Finding the share of Cs replaced by K at which CsF (rock salt) reaches a target mean nearest-neighbour distance

For CsF (rock salt), the aim is to find the share of Cs replaced by K at which the mean nearest-neighbour distance comes to 2.782 Å, within 0.020 Å, using r2SCAN calculations in VASP 6.6.1. Only the settings 0, 25, 50, 75 and 100 % were available for the runs.

At 50 %, the first run yields 2.867 Å. This is too high, and a single run does not show which way to go, so a second run is made at 100 %. It gives 2.658 Å.

From a straight line through the last two points, about 70 % should reach the target. Running at the nearest setting, 75 %, gives 2.780 Å. With this value inside the tolerance, the search is complete after three runs.